**A screen of crystals of space group Cm by band gap**

Which of 12 crystals of space group Cm had a band gap of 0.68 eV, within 0.06 eV? The band gap was calculated for one candidate at a time with PBEsol+D3(BJ) in SIESTA. Below are the candidates together with their volume per atom, as found in earlier calculations.

```
candidate	volume per atom (Å³)
In2SiGeO7	12.279
In2SeS	26.485
Cd4SeS3	25.212
In7As3P4	26.163
AlGa3Sb4	28.283
Ga2SeS	22.041
Cd4Te2SeS	29.585
Cd2Hg6SeS7	25.204
Al2SeS	22.252
Ga4SbAsP2	22.445
Al3GaIn2N6	12.090
ZnHgS2	21.839
```

Among crystals of space group Cm, a larger volume per atom had mostly gone together with a smaller band gap in earlier results. The search made use of this.

The search began with Cd2Hg6SeS7, which gave 0.00 eV. The result fell short, so a crystal with a smaller volume per atom came next. ZnHgS2, at 21.839 Å³, gave 0.71 eV. This crystal met the target, and the search ended there.